### Finding the biaxial strain in the (001) plane at which ZrTiSi2Ge2 (F222) reaches a target mean nearest-neighbour distance

At which biaxial strain in the (001) plane the mean nearest-neighbour distance of ZrTiSi2Ge2 (F222) comes to 2.662 Å, within 0.001 Å, is settled here by calculations with PBE in VASP. Within this work, runs are possible at -1.5, -0.75, 0, +0.75 and +1.5 % and at no other settings.

A first run is made at 0 % and gives 2.658 Å. It is known that stretching a crystal usually moves its atoms apart. With the present value too low, the next run therefore uses +1.5 %, which yields 2.663 Å. Here the tolerance is met, and the search stops after two runs in total.